Searching among crystals that contain selenium for a chosen band gap

We look for a crystal with a band gap of 2.11 eV, within 0.07 eV, among 9 crystals that contain selenium, calculating one candidate after another with LDA in GPAW.

Earlier calculations already give the formation energy of each candidate, as the table below shows.

```
candidate	formation energy (eV/atom)
MgZn2SeS2 (P3m1)	-1.0143
Ga4SeS3 (P3m1)	-0.6741
LaYSe3 (P3m1)	-1.8749
K5SeCl3 (P-62m)	-1.5549
Sn3TeSeS (P3m1)	-0.3989
Cs2Cd2Sb2SeS5 (Cm)	-0.7280
MgPb2Se3 (P-3m1)	-0.7419
Cs3RbWSeO6 (P3)	-1.8539
Tl2Cu2Se3S (C2)	-0.2426
```

The choice is guided by what earlier results show for crystals that contain selenium: those with a higher formation energy mostly have a smaller band gap.

The search opens with Tl2Cu2Se3S, and the result is 0.00 eV. Too low, so we turn to a lower formation energy, choosing Cs3RbWSeO6 (-1.8539 eV/atom), which gives 2.14 eV. That settles it: this is the crystal that meets the target of 2.11 eV.